Using PBE in VASP, the effective hole mass is calculated candidate by candidate until one of the 14 crystals of four elements comes within 0.090 mₑ of 2.483 mₑ. These calculations start from structures that had already been relaxed with PBEsol.

For each candidate, the band gap is already known from earlier calculations:

```
candidate,band gap (eV)
YSc2GaN4 (I-4m2),0.6
AlCuW2O8 (C2/c),0.8
GaIn2BN4 (Pm),0.8
ZrTiSn2O6 (R3m),2.1
MgZnGa4O8 (F-43m),2.9
Al4GaSbAs4 (R3m),0.5
MgZnGeO3 (P3m1),0.6
Ti2MnSnO6 (R3),1.2
AlIn2SbP2 (Imm2),0.4
SrZr2PbO6 (I-42m),3.4
SiGe4SnN8 (R3m),1.6
BaTiSO2 (P4/mmm),0.6
HfGeSn2O8 (Immm),1.5
SiGe2PbO8 (Cmm2),0.8
```

The choice of candidates follows a pattern seen in earlier results for crystals of four elements: a larger band gap mostly comes with a larger effective hole mass.

A first calculation for Al4GaSbAs4 yields an effective hole mass of 0.195 mₑ. Too low. The search turns to MgZnGa4O8, whose band gap of 2.9 eV is larger, and finds 2.529 mₑ. The search ends here, since this crystal meets the target of 2.483 mₑ.